Matching a target minimum direct gap within crystals of space group Imm2

Which of 12 crystals of space group Imm2 has a minimum direct gap of 0.92 eV, within 0.06 eV? The minimum direct gap is calculated with PBEsol+D3(BJ) in GPAW, one candidate at a time. The structures were not relaxed with the method used here but were obtained earlier with PBEsol.

The mean atomic mass of each candidate is already known and listed below.

| candidate | mean atomic mass (u) |
|---|---|
| Al4GaSb5 | 79 |
| MgCd2Se3 | 81 |
| MgCd2S3 | 58 |
| Cd3Te2Se | 112 |
| B3Sb2As | 58 |
| Zn5TeSe4 | 77 |
| AlIn2SbP2 | 73 |
| MgCd2Te3 | 105 |
| AgNO2 | 38 |
| Mg5TeSe4 | 57 |
| LaLuAl2O6 | 46 |
| GaIn4P5 | 68 |

For crystals of space group Imm2, earlier results suggest that a higher mean atomic mass usually comes with a smaller minimum direct gap, so the choice follows that trend. The search begins with MgCd2S3, and the result is 1.66 eV. The last value is too high. Choosing a higher mean atomic mass leads to Zn5TeSe4, with a mean atomic mass of 77 u, which gives 0.89 eV. The search ends here after two runs: this crystal meets the target.